# Crystals of three elements: a search on electronic permittivity

Which of 10 crystals of three elements gives an electronic permittivity of 8.76? We accept results within 0.30. Calculations use PBEsol in the unnamed plane-wave code, one candidate at a time. We already have minimum direct gaps for all candidates from earlier calculations. They are listed below.

```
candidate         minimum direct gap (eV)
YIn3O6 (R3)                         2.093
ZnMoO4 (I4_1/a)                     1.794
Mg4ClF7 (Pm)                        4.304
Cs2TeI6 (Fm-3m)                     1.524
Mg3Te2Se (I-4m2)                    2.090
LuVO4 (I4_1/amd)                    2.915
CaMg2Sb2 (P-3m1)                    1.377
KLiSe (P4/nmm)                      2.611
AlGa5P6 (C222)                      1.501
KNbO3 (R-3)                         4.038
```

The choice is guided by earlier results for crystals of three elements. They show that a larger minimum direct gap mostly comes with a lower electronic permittivity.

We start with AlGa5P6. The result is 10.23.

The result is above the target. The next candidate should have a larger minimum direct gap. We take Mg3Te2Se, whose minimum direct gap is 2.090 eV, and get 5.41.

The last two results suggest, by a straight line, a minimum direct gap of about 1.681 eV. Among those left, ZnMoO4 is nearest with 1.794 eV. It yields 5.59.

Too low. We move to a smaller minimum direct gap and try Cs2TeI6 (1.524 eV). The result is 5.94.

Result: no match found. The search rule and the data so far put the minimum direct gap of the wanted crystal between 1.501 eV and 1.524 eV. Every remaining candidate falls outside that range. Closest result: AlGa5P6, 10.23.